## Choosing the pressure that gives GeBi2Te4 (R-3m) a target minimum direct gap

Suppose we need GeBi2Te4 (R-3m) with a minimum direct gap of 0.44 eV, within 0.01 eV. Which pressure achieves this? Calculations with rVV10 in the unnamed code will tell. Calculations are available only at the following settings: 0, 2, 4 and 8 GPa.

At 0 GPa, the first result is 0.50 eV. Our first choice was an extreme setting, and it produced a value that is too high. Only one side of the range is left to search. Running 4 GPa gives 0.40 eV.

Fitting a straight line to the last two results puts the target at roughly 2.4 GPa. Running at 2 GPa, the nearest setting, gives 0.44 eV. That value lies close enough to the target of 0.44 eV, and the search stops after three runs.